Which of these 9 crystals that contain selenium reaches an elastic constant C44 of 19 GPa, within 1 GPa? We find out by running rev-vdW-DF2 in Quantum ESPRESSO 7.5 on one candidate after another. The table lists the formation energy of each candidate, as known from earlier calculations.

| candidate | formation energy (eV/atom) |
|---|---|
| As2Te2Se (R-3m) | -0.0647 |
| P2Te2Se (R-3m) | 0.0927 |
| WMo3Te6Se2 (P-6m2) | -0.2635 |
| In2TeSe (R3m) | -0.3771 |
| WSe2 (R3m) | -0.5519 |
| Ga2TeSe (R3m) | -0.4156 |
| HgGeSe (P3m1) | -0.1213 |
| Al2TeSe (R3m) | -0.5338 |
| AlSiSe (R-3m) | -0.5124 |

For crystals that contain selenium, earlier results suggest a simple rule: a higher formation energy mostly means a higher elastic constant C44. We follow it here. Starting with HgGeSe, we get 10 GPa. The value is too low. Going to a higher formation energy, the next candidate is P2Te2Se at 0.0927 eV/atom, giving 19 GPa. Close enough to 19 GPa. This crystal is the one we were after.